For SiO2 (P6_222), the biaxial strain in the (0001) plane is sought at which the mean nearest-neighbour distance equals 1.6291 Å to within 0.0005 Å. The calculations use PBE in Quantum ESPRESSO. The available settings are limited to -2, -1, 0, +1 and +2 %, and no runs can be made at other values.

A first run is made at 0 %. It gives 1.6235 Å. As stretching a crystal usually moves its atoms apart, and the present result is too low, the setting +2 % lies on the appropriate side. Its run gives 1.6294 Å. Since this is within the tolerance, the search is closed, having taken two runs in total.